**Adjusting pressure to reach a chosen change in volume per atom in AlAuTeSe (Pmm2)**

Target: a change in volume per atom of -12.833 % for AlAuTeSe (Pmm2), within 0.400 %. To get there, the pressure is changed and each run is calculated in Quantum ESPRESSO 7.5 with PBE+D3(BJ). Calculations are limited to 2, 4, 6 and 8 GPa.

Beginning with 4 GPa, the value comes out at -8.196 %.

Since the value is too high and the trend is unknown, a test run follows at 2 GPa: -4.794 %.

The last two runs, joined by a straight line, put the target near 6.7 GPa. Next is 6 GPa, the nearest available, with -10.851 %.

Straight-line estimate: 7.3 GPa. The run at 8 GPa, nearest to it, yields -13.081 %.

This meets the target of -12.833 %. Search ends.